# Tuning the volume per atom of Cd2PCl (R3m) by biaxial strain in the (0001) plane

At which biaxial strain in the (0001) plane does the volume per atom of Cd2PCl (R3m) reach 28.011 Å³, within 0.040 Å³? PBEsol calculations in VASP are used to find out. No settings other than 0, +0.8, +1.6 and +2.4 % can be run.

The search begins at +1.6 %, with a result of 27.760 Å³. Because stretching a crystal usually gives it more volume, a value that is too low points to +2.4 % as the next setting. That run gives 28.012 Å³. With the result this close to 28.011 Å³, within the tolerance, no further runs are needed. The search took two runs. Interpolation between the runs puts the exact value of 28.011 Å³ at about +2.397 %.